Picking from crystals of four elements a crystal with the right volume per atom

Here is the search for a volume per atom of 13.8 Å³, within 0.5 Å³, among 11 crystals of four elements. The volume per atom was calculated for one candidate at a time, with PET-OMat-S in UPET. For guidance, the table below gives the known mean atomic mass of each candidate.

```
candidate    structure  mean atomic mass (u)
Al2GaIn2As5        R3m                  72.8
TiV2WO8           P2/m                  38.5
Al5Ni2Cu2Rh         Cm                  48.2
KAlTeS            Pmm2                  56.4
ZrHfInC          P-6m2                  99.1
TiAlCoNi          P4mm                  48.1
MnPdBiSb          P3m1                 123.0
Ti2TaSiC2         P3m1                  54.8
Al2GaInSe6          R3                  71.2
TiAgRuW           P4mm                 110.2
MnCoAgGe         F-43m                  73.6
```

I chose candidates with one trend in mind: in earlier results for crystals of four elements, those with a higher mean atomic mass tend to have a larger volume per atom.

The first candidate was ZrHfInC, with a volume per atom of 18.1 Å³. Too high, so I moved to a crystal with a lower mean atomic mass, namely MnCoAgGe (73.6 u), which gave 14.2 Å³. This crystal fits the target, so no further candidates needed checking.